The task is to find the biaxial strain in the (001) plane at which CaZnO2 (Pmmn) has a strain normal to the plane of 0.739 %, to within 0.100 %. The answer is sought through rigid-ion Morse calculations in LAMMPS. Only the settings -2.4, -1.2, +1.2 and +2.4 % may be used for the runs.

The first calculation, at +1.2 %, yields −0.698 %. The search has so far produced a value that is too low. Because a crystal that is stretched in a plane usually gets thinner across it, it proceeds to −2.4 %, where the result is 1.541 %. Linear estimation from the last two runs suggests −1.1 %. Taking the nearest available setting, −1.2 %, one obtains 0.744 %. The result meets the target within the tolerance, and the search stops here, after three runs.